**Tuning the volume per atom of SrRu2PbO6 (Fm-3m) by pressure**

The question here is at which pressure the volume per atom of SrRu2PbO6 (Fm-3m) comes within 0.020 Å³ of 11.728 Å³. I answered it with PBEsol calculations in VASP. My runs can be set up at 0, 1.5, 3 and 6 GPa and nowhere else.

A first calculation at 0 GPa gives 12.085 Å³. So far the value is too high. Since pressure lowers the volume per atom, I moved to 1.5 GPa, which gives 11.994 Å³.

A straight line through the two latest runs points to about 5.9 GPa. The nearest available setting is 6 GPa, where I obtained 11.740 Å³. This is within the tolerance, so I ended the search here.

The following table repeats each run described above, in the sequence in which it was made.

```
pressure (GPa)	volume per atom (Å³)
0	12.085
1.5	11.994
6	11.740
```